## Finding the biaxial strain in its plane at which GeSe (single layer) reaches a target minimum direct gap

I looked for the biaxial strain in its plane that brings the minimum direct gap of GeSe (single layer) to 0.954 eV, within 0.006 eV, using PBEsol in GPAW and trying one setting after another. The settings open to us are 0, +0.5, +1 and +1.5 %, and no other values can be run.

The first run, at 0 %, gave 0.866 eV.

Because the run at the end of the range already gave too low a value, the remaining candidates all lay on one side of it. Of those, +1 % was next, and it gave 0.952 eV. Since this lies within the tolerance, the search was complete after two runs.